**Biaxial strain in the (100) plane and the strain normal to the plane of TaInO4 (Cmmm)**

We search for the biaxial strain in the (100) plane that brings the strain normal to the plane of TaInO4 (Cmmm) to −0.4 % within 0.1 %, using PBE in VASP. We can run calculations only at -2, -1, +1 and +2 %.

We start at +2 % and obtain −0.7 %. The current result is too low, and a crystal that is stretched in a plane usually gets thinner across it. The search therefore tries −1 % next and obtains 0.4 %. The straight line through the two latest runs hits the target at about +1.2 %. We take +1 %, the nearest setting, and obtain −0.4 %. That meets the target of −0.4 % within the tolerance, and the search stops.